### Selecting from crystals of space group P2/m by formation energy

The task: find one of 11 crystals of space group P2/m whose formation energy is -0.783 eV/atom, within 0.090 eV/atom. We calculate candidates one by one with SevenNet-0+D3(BJ) in SevenNet.

Here is the volume per atom of each candidate, as known from earlier calculations.

| candidate | volume per atom (Å³) |
|---|---|
| Li6LaYAs4 | 17.646 |
| BiSbTeSe2 | 28.893 |
| Ga4TeSe3 | 25.920 |
| CsRbBi2F8 | 19.091 |
| Li6LaYBi4 | 22.512 |
| Li6LaYSb4 | 21.128 |
| Bi4Te4SeS | 31.105 |
| BaSrTl4O4 | 22.133 |
| Li6LaYP4 | 16.112 |
| TaSbF8 | 14.835 |
| Hf3TiS8 | 20.603 |

Earlier data on crystals of space group P2/m show a trend. Those with a larger volume per atom mostly also have a higher formation energy. We let this trend guide the search.

We start with TaSbF8. The result is -2.702 eV/atom.

The result lies below the target. The next candidate needs a larger volume per atom. We take BiSbTeSe2 (28.893 Å³) and get -0.290 eV/atom.

The linear estimate gives a volume per atom of about 26.020 Å³. Of the crystals left, Ga4TeSe3 lies nearest, at 25.920 Å³. We get -0.509 eV/atom.

We draw a straight line through the last two points. It predicts the target near a volume per atom of 22.200 Å³. The closest remaining candidate is BaSrTl4O4 (22.133 Å³). Its result is -1.495 eV/atom.

This is too low. So we pick a crystal with a larger volume per atom: Li6LaYBi4, with 22.512 Å³. It gives -0.750 eV/atom.

This crystal meets the target. No further calculation is needed.